Which of 13 crystals that contain germanium has an effective hole mass of 1.53 mₑ, within 0.06 mₑ? To answer this, the effective hole mass of one candidate after another is calculated with SCAN in VASP.

The table below gives the band gap of each candidate, taken from earlier calculations.

```
candidate,structure,band gap (eV)
NaGeNO,R3m,0.69
ZrGeSn2Se4S4,C2,1.68
CsGeI2Br,P4/mmm,0.52
SiGe,wurtzite,0.66
SiGeSn2Se4S4,C2,2.11
ZrGe2SnO8,Cmmm,2.40
Sc4Au4GeSn3,P-43m,0.39
TiNiGe,half-Heusler,0.74
ZrGeO4,Cmmm,1.89
Si2GeC3,P6_3mc,2.23
ZrPtGe,half-Heusler,1.51
HfGe2SnO8,Cmmm,2.43
Mg4SiGeO8,F-43m,4.71
```

Previous work on crystals that contain germanium indicates that a larger band gap usually accompanies a larger effective hole mass. This relation helps decide which candidate to try next. The first candidate is SiGe, and its effective hole mass comes out as 0.19 mₑ. The value is below the target. The next candidate therefore has a larger band gap: HfGe2SnO8, at 2.43 eV, gives 1.53 mₑ. This is the crystal the search was looking for, so no further candidates need to be checked.